For CoPt (R-3m), the question is which thickness of a film with (11-20) faces brings the mean nearest-neighbour distance to 2.491 Å within 0.002 Å. Calculations with LDA in the unnamed code were used to find out. Only a fixed set of settings was available for the calculations, namely 5.3, 6.6, 8 and 9.3 Å, so the answer has to be one of these.

A first run was made at 8 Å, and the result is 2.479 Å. As the value is too low and the right direction is not yet known, the next run was at 9.3 Å. It gives 2.492 Å. The result is within the tolerance of the target, so the search finished after two runs.